The question here: at what strain along [1-100] under uniaxial stress does the density of Co5Pd (R32) reach 10.076 g/cm³, within 0.006 g/cm³? We answer it with PBEsol calculations in VASP 6.6.1. Calculations can be done at -3, -2, -1 and 0 % and at no other settings.

At -2 %, the first result is 10.033 g/cm³.

The current value is too low. From physics, stretching a crystal usually lowers its density, so the search moves on to -3 %. The result is 10.075 g/cm³.

That is within the tolerance, so the search ends here after two runs.